# Selecting from films with (110) faces a crystal of given electron affinity

There are 16 films with (110) faces to choose from, and the aim is an electron affinity of 3.2 eV, within 0.1 eV. Each candidate's electron affinity is computed separately at the PBEsol level in VASP.

From earlier work, the band gap is available for each of the candidates, and is collected in the following table.

| candidate | crystal structure | film | band gap (eV) |
|---|---|---|---|
| Si(110) | diamond | 9.6 Å, H-capped | 0.93 |
| MgSiP2(110) | I-42d | 12.2 Å | 1.13 |
| K2Tl3I5(110) | – | 15 Å, K at the surface | 1.76 |
| SnSiO4(110) | C222_1 | 10.2 Å | 2.49 |
| Na2Mg2SbAs(110) | Pmma | 4.5 Å | 1.00 |
| HgSe(110) | zinc blende | 10.9 Å | 0.29 |
| HfTiSe4(110) | I4_1/amd | 12.5 Å | 0.76 |
| BP(110) | zinc blende | 14.4 Å | 0.26 |
| Rb2SiF6(110) | Fm-3m | 5.9 Å | 6.68 |
| BaLi4P2(110) | I4_1/amd | 8.2 Å | 0.21 |
| BeSe(110) | zinc blende | 5.4 Å | 1.66 |
| Sn2IF3(110) | Cmcm | 4.1 Å | 2.75 |
| InCuSe2(110) | I-42d | 12.2 Å | 0.45 |
| NaI(110) | rock salt | 11.3 Å | 3.17 |
| Mg2ZnSnO4(110) | I4mm | 8.7 Å | 1.99 |
| HfTiO4(110) | Pmc2_1 | 3.6 Å | 3.81 |

Which candidate to try is decided with reference to films with (110) faces, for which earlier work shows that a larger band gap is mostly accompanied by a smaller electron affinity.

First in line is NaI(110), with a calculated electron affinity of 2.4 eV.

Being too low, the result points towards a smaller band gap. The choice falls on K2Tl3I5(110) (1.76 eV), which gives 3.1 eV.

As the value lies within the tolerance of the target, this crystal is the one sought, found after two runs.